In this example we search 13 aluminium-doped crystals for a maximum gap near the Fermi level of 1.103 eV, allowing 0.100 eV, and we calculate the maximum gap near the Fermi level of one candidate at a time with r2SCAN in VASP.

From earlier calculations we already know the distance to the site's neighbours of each candidate, as listed in the following table.

| candidate | crystal structure | defect | mean distance to neighbours (Å) |
|---|---|---|---|
| SnO2 | P4_2/mnm | Al-doped, cell of 24 atoms | 1.9469 |
| Si3Sn | P-4m2 | Al-doped, cell of 32 atoms | 2.4432 |
| TiSn3S8 | R-3m | Al-doped, cell of 24 atoms | 2.4390 |
| SiC | P6_3mc | Al-doped, cell of 32 atoms | 1.9734 |
| Li2GeO3 | Cmc2_1 | Al-doped, cell of 36 atoms | 1.7553 |
| SiGe3Sn2N8 | Pm | Al-doped, cell of 28 atoms | 1.8485 |
| In3Ag3Hg2Te8 | P-4 | Al-doped, cell of 32 atoms | 2.6613 |
| SiGe | I-4m2 | Al-doped, cell of 30 atoms | 2.4496 |
| Zn2BeCd3S6 | P3m1 | Al-doped, cell of 36 atoms | 2.2733 |
| Ga5In3N8 | P3m1 | Al-doped, cell of 48 atoms | 1.9311 |
| C | diamond | Al-doped, cell of 54 atoms | 1.7795 |
| Si7Ge | I-42m | Al-doped, cell of 32 atoms | 2.4351 |
| ZnCd3Se4 | P-43m | Al-doped, cell of 32 atoms | 2.4289 |

Among aluminium-doped crystals, a larger distance to the site's neighbours has mostly gone together with a smaller maximum gap near the Fermi level in earlier results. We use this trend to decide which candidate to try next.

Our first choice is Al-doped C, for which we obtain 3.440 eV. This is too high, so a crystal with a larger distance to the site's neighbours is chosen next: Al-doped ZnCd3Se4, with a distance to the site's neighbours of 2.4289 Å. It gives 1.160 eV. This crystal thus meets the target of 1.103 eV within the tolerance, and the search is complete after two runs.